The aim is to find, among 10 films that contain selenium, a crystal with an electron affinity of 3.24 eV, allowing 0.05 eV. Calculations with PBE in CP2K 2026.2 are done for one candidate after another. All calculations start from crystal structures that were first relaxed with PBEsol.

Earlier calculations provide the band gap for all of the candidates, summarised in the table that follows.

```
candidate	crystal structure	film	band gap (eV)
Mg5Zn5Se6O4(11-20)	–	10 Å, O at the surface	1.762
Cd5Te2SeS2(11-20)	R3m	6.5 Å	1.593
GaCuTeSe(010)	Cc	8.2 Å	1.019
Mg5Se2S3(010)	Cm	4.1 Å	3.393
Zn3SeS2(11-20)	P3m1	3.9 Å	2.749
GeSe2(110)	I-42d	14.3 Å	1.341
BaSeO3(010)	P2_1/m	8.5 Å	3.566
Ge4SnTe3Se2(010)	Cm	6.2 Å	0.474
PdSeS(100)	Pca2_1	5.8 Å	0.694
Zn5Te4Se(100)	I-4	4.7 Å	2.000
```

Earlier results give a useful pointer here: among films that contain selenium, those with a larger band gap tend, in most cases, to have a smaller electron affinity.

The search starts with GaCuTeSe(010), whose electron affinity is found to be 3.92 eV.

This is too high, so a crystal with a larger band gap is chosen next: Zn5Te4Se(100), with a band gap of 2.000 eV. It gives 3.46 eV.

From a linear estimate based on the last two results, the target should lie at a band gap near 2.469 eV. The nearest remaining candidate, Zn3SeS2(11-20) at 2.749 eV, gives 3.21 eV.

At 3.21 eV, Zn3SeS2(11-20) satisfies the target, so the search stops here.